We look for the biaxial strain in the (100) plane that brings the density of ZrSi2O6 (C222) to 2.71 g/cm³ (tolerance 0.01 g/cm³), using PET-OMAD-S in UPET 0.3.1. Runs are possible only at -4.5, -3, -1.5 and 0 %.

Starting at 0 %, the calculation returns 2.62 g/cm³.

The current result is too low. It is known that stretching a crystal usually lowers its density. This points to −3 %, which gives 2.70 g/cm³.

The value falls within the tolerance. No further run is needed.